For BAsO4 (I-4), I'm looking for the biaxial strain in the (001) plane that gives a density of 3.527 g/cm³ ± 0.010 g/cm³, using PBEsol in GPAW 26.7.0. The settings we could run are -3, -1.5, 0, +1.5 and +3 %. Nothing in between was computed.

Starting point 0 %, result 3.588 g/cm³. The value so far is too high. Since stretching a crystal usually lowers its density, the next run goes to +1.5 %, which gives 3.527 g/cm³. That meets the target of 3.527 g/cm³ within the tolerance. The search is finished.